Sought is the pressure at which LiAl (Fd-3m) has a volume per atom of 13.4 Å³ (within 0.2 Å³). Calculations with RPBE in VASP 6.6.1 are used for this. The runs are restricted to 0, 5, 10, 15 and 20 GPa.

The search is started at 5 GPa, where 15.0 Å³ results. It is known that pressure lowers the volume per atom. With the current value too high, the search was therefore moved to 15 GPa, which gave 13.3 Å³. The result lies close enough to the target, and no further runs are needed. In total, two runs were made. An exact 13.4 Å³ would be expected at about 14.41 GPa, as interpolated between the runs.